**Finding the strain along [100] under uniaxial stress that gives BaSn2PbO6 (P4/mmm) the wanted minimum direct gap**

This search looks for the strain along [100] under uniaxial stress at which the minimum direct gap of BaSn2PbO6 (P4/mmm) hits 1.85 eV to within 0.01 eV, using PBEsol as implemented in VASP. The setup allows runs at -1, -0.5, 0, +0.5 and +1 % and at nothing in between.

The first run, at 0 %, gives 1.80 eV. Too low, but one point says nothing about the direction. A second run at +1 % gives 1.75 eV. Fitting a straight line to the last two runs gives an estimate of about −1.00 %. We take −1 %, as close as we can get, and obtain 1.85 eV. That is within the tolerance, so the search ends here.